A worked example: setting the volume per atom of ZrMoN2 (P-6m2) through the biaxial strain in the (0001) plane

Here the aim is to adjust the biaxial strain in the (0001) plane until the volume per atom of ZrMoN2 (P-6m2) comes within 0.010 Å³ of 12.923 Å³. Each run is a calculation with vdW-DF-cx in SIESTA 5.4.2. Only the settings -0.5, 0, +0.5 and +1 % are available for the calculations.

We begin at 0 % and obtain 12.729 Å³.

Our result is too low, and we use what is known to decide the next step. As stretching a crystal usually gives it more volume, the appropriate setting is +0.5 %. With it we obtain 12.828 Å³.

Assuming a straight line through the two most recent points, we expect the target at about +0.98 %. The run at +1 %, the nearest available setting, gives 12.924 Å³.

The result meets the target of 12.923 Å³ within the tolerance, and no further runs are needed.